Among 12 crystals that contain barium, one with a volume per atom of 15.31 Å³, within 0.50 Å³, is sought. Candidates are calculated one at a time with SevenNet-l3i5 in SevenNet 0.13.0. The mean atomic mass of each candidate is already known:

```
candidate,mean atomic mass (u)
BaS (NiAs type),84.70
BaVS3 (P6_3/mmc),56.89
BaSrZrHfO6 (P4_2/mmc),59.07
BaSrCl2F2 (Imma),55.64
Ba2LaNbO6 (Fm-3m),60.25
Ba2LaNbS6 (C2/m),69.88
BaTiS3 (Amm2),56.28
Ba3Zr2O7 (I4/mmm),58.87
BaSrZr2O6 (Amm2),50.34
BaPt2S3 (P4_12_12),103.95
BaNiCuAs2 (I-4m2),81.88
Ba2SrTi3O9 (Amm2),43.32
```

Earlier results for crystals that contain barium show that those with a higher mean atomic mass mostly have a larger volume per atom, and this guides the choice.

The search starts with Ba2LaNbS6, which gives 27.61 Å³. The result is too high. Next is Ba2SrTi3O9, whose mean atomic mass is lower at 43.32 u, and it gives 13.14 Å³. The last two results, joined by a straight line, suggest a mean atomic mass of about 47.30 u. Among the remaining crystals, BaSrZr2O6 at 50.34 u is closest. It gives 15.12 Å³. This crystal is the one that was looked for, so the search ends here.